Target: density of 3.56 g/cm³ (tolerance 0.20 g/cm³). Candidates: 12 crystals of three elements. Method: PBE, VASP, one candidate per run.

Mean atomic mass is already known for each candidate:

```
candidate  structure  mean atomic mass (u)
Zr2HfSe4       P-42m                    97
ScTaN          P-3m1                    80
SnPb3S4           P1                   109
SrHg3O4           Pm                    94
Li2GaC6        F-43m                    17
Zr2TeSe         R-3m                    97
Be2CdSe3      P6/mmm                    61
Ca3Zr2N        P-3m1                    53
Sc3B2Sb        P-6m2                    46
Ba3PdOs        Pm-3m                   142
GaHgS          P-6m2                   101
PbSb2O        P6/mmm                   117
```

Earlier results for crystals of three elements show that those with a higher mean atomic mass mostly have a higher density. This guides the choice of candidates. The search starts with PbSb2O, which gives 7.30 g/cm³. This is too high, so a crystal with a lower mean atomic mass is next: Be2CdSe3, with 61 u. It gives 5.04 g/cm³. Linear estimate from the last two results: mean atomic mass ≈ 24 u. Nearest remaining candidate: Li2GaC6 (17 u), result 2.38 g/cm³. A straight line through the last two results puts the target at a mean atomic mass of about 37 u. Of the candidates left, Sc3B2Sb comes nearest, at 46 u, and it gives 3.66 g/cm³. The result matches 3.56 g/cm³, so this crystal is the one sought. The search ends after four runs.